Using PET-OMat-S in UPET, we search for the strain along [0001] under uniaxial stress that gives NiCu4 (R-3m) a uniaxial stress of -5.39 GPa, within 0.50 GPa. Only the settings -2.4, -1.2, +1.2 and +2.4 % were available for the calculations.

We start at +1.2 %, which gives 2.61 GPa.

The value so far is too high. Since more stretching needs more tensile stress, the next setting should lie on the side that corrects this, so we try -2.4 %, which gives -5.63 GPa.

The result is within the tolerance, so the search is complete after two runs in total.